Calculations with rVV10 in VASP 6.6.1 determine the biaxial strain in the (010) plane at which the mean nearest-neighbour distance of PdSe2 (P2_1/c) comes to 2.4690 Å, within 0.0007 Å. Runs are available only at -3, -2, -1 and 0 %.

The run at 0 % comes first and gives 2.4832 Å. So far the value was too high. The next setting, -1 %, lies on the side indicated by the fact that stretching a crystal usually moves its atoms apart. Its result was 2.4779 Å.

A linear estimate points to roughly -2.7 %, so the next run is at the nearest setting, -3 %. It gives 2.4694 Å. The target of 2.4690 Å is met within the tolerance, and the search is complete.